Here's a search for the biaxial strain in the (001) plane at which HfSn3O8 (P2/m) has a band gap of 3.58 eV (tolerance 0.02 eV). All runs are GLLB-SC, done in GPAW. Before these calculations, the structures had been relaxed with PBEsol, which is another method. Keep in mind that runs are only possible at -1.2, 0, +1.2 and +2.4 %, so the answer has to be one of those settings.

The first run, at 0 %, gives 3.84 eV.

That's too high, and from one run there's no telling which way to go, so the second run is at +2.4 %. It gives 3.59 eV. That's within the tolerance, so the search is done.